### Searching crystals of four elements for a target band gap

We look for a crystal with a band gap of 1.195 eV, allowing 0.100 eV, among 12 crystals of four elements. One candidate at a time is calculated with LDA in Quantum ESPRESSO. All structures were first relaxed with PBEsol. Only then were the listed properties calculated, with a different method. The following table gives the known mean atomic mass of every candidate.

| candidate | structure | mean atomic mass (u) |
|---|---|---|
| ScAl2In3N6 | Cm | 44.0 |
| NiIrSiGe | Pmn2_1 | 87.9 |
| LaNbSi2O8 | I-4m2 | 34.7 |
| HfVSiGe | Cm | 82.5 |
| Fe3NiPtIr | P4mm | 102.3 |
| Rb3Ta3B2O12 | P-62m | 50.6 |
| K4TaAlCl12 | R-3m | 43.9 |
| Ge4SnTe2Se3 | R3m | 90.1 |
| ScAlGa2N4 | P-42m | 33.4 |
| Mn2NiAuSb2 | R3m | 101.5 |
| Ba2NiWO6 | Fm-3m | 61.3 |
| Na2MgSeS | I2_12_12_1 | 36.3 |

Within crystals of four elements, the band gap has mostly been smaller where the mean atomic mass is higher, according to earlier results. This rule, limited to crystals of four elements, steers the choice of candidates. First calculated is NiIrSiGe, and the result is 0.000 eV. The value is too low. A lower mean atomic mass should help, so Ba2NiWO6 (61.3 u) is next. Its result is 0.568 eV. Since the result lies below the target, we turn to a crystal with a lower mean atomic mass. This is K4TaAlCl12, at 43.9 u, and it gives 1.267 eV. With this result the search is complete, and this is the crystal that was looked for.